The basal-plane phonon-limited resistivity at 300 K of LaH2 (fluorite) depends on the biaxial strain in the (001) plane. We look for the setting that gives 21.06 μΩ cm, within 0.10 μΩ cm. Each run uses r2SCAN in the unnamed code. The runs exist for -1, -0.5, +0.5 and +1 %, and for no other settings.

At +0.5 % the calculation gives 22.11 μΩ cm. The value is too high. One run does not show which way to go, so we try -1 %. It gives 20.67 μΩ cm. Fit a straight line to the last two points. It predicts the target at about -0.59 %. At -0.5 %, the nearest setting, we obtain 21.11 μΩ cm. That is close enough to 21.06 μΩ cm, and we stop here after three runs.